We look for a crystal with a basal-plane lattice thermal conductivity at 300 K of 12.3 W/(m K), allowing 0.4 W/(m K). There are 11 candidates, all crystals of space group P4/nmm. The calculations use PBEsol in VASP, one candidate at a time. The Debye temperature of every candidate is known from earlier calculations. Here they are.

```
candidate  elastic Debye temperature (K)
LiBeP                                666
KMgBi                                177
CsLiS                                225
KLiTe                                211
LiBeAs                               439
NaMgAs                               311
KLiSe                                271
SrClF                                317
NaMgP                                405
KMgP                                 361
NaMgSb                               239
```

The rule for crystals of space group P4/nmm is simple. A higher Debye temperature mostly comes with a higher basal-plane lattice thermal conductivity at 300 K. So Debye temperature guides the search.

1. NaMgAs is calculated first. Its basal-plane lattice thermal conductivity at 300 K is 2.8 W/(m K).
2. Too low. Next is LiBeAs, whose Debye temperature is higher (439 K). The result is 12.4 W/(m K).

This crystal fits. The search stops here.